This part of the work searches over biaxial strain in the (0001) plane for Ti2InC (P6_3/mmc) until its c-axis phonon-limited resistivity at 300 K matches 42.3 μΩ cm to within 0.1 μΩ cm, using PBEsol calculations in the unnamed plane-wave code. Only -1, 0, +1 and +2 % are open to us as settings for the runs.

Starting from 0 %, we get 40.1 μΩ cm. Too low so far. To see which way the value moves, we ran a second point at +1 % and got 41.0 μΩ cm. A straight line through the last two runs reaches the target at about +2.4 %. The nearest setting we can use is +2 %, which gives 42.3 μΩ cm. That is within the tolerance, so the search ends here after three runs.